Screening crystals of space group P-62m for a target mean nearest-neighbour distance

Here we search among crystals. There are 11 crystals of space group P-62m to choose from. We want a mean nearest-neighbour distance of 2.37 Å (within 0.02 Å). Each calculation uses MACE with MACE-MPA-0 and covers one candidate.

Each candidate's mean atomic mass is known in advance. The table gives it:

```
candidate    mean atomic mass (u)
Lu3CuTe2S3                  104.4
CoRhAs                       78.9
LaInPd                      120.0
Ti5Al                        44.4
InAg5                       109.0
VGaP                         50.5
Ti3Ni3Si2B                   43.0
GaAg2                        95.2
NiPtSi                       94.0
Ni2P                         49.5
Ti3Ni3Si2Ge                  49.8
```

Among crystals of space group P-62m, a higher mean atomic mass mostly goes with a larger mean nearest-neighbour distance. This guides our choice.

We begin with GaAg2. Its calculated mean nearest-neighbour distance is 2.75 Å. Too high, so the next pick has a lower mean atomic mass. That is VGaP, at 50.5 u, and it comes out at 2.49 Å. Above the target, so the next candidate should have a lower mean atomic mass. Ti3Ni3Si2B, at 43.0 u, gives 2.37 Å. This crystal is the one we were looking for.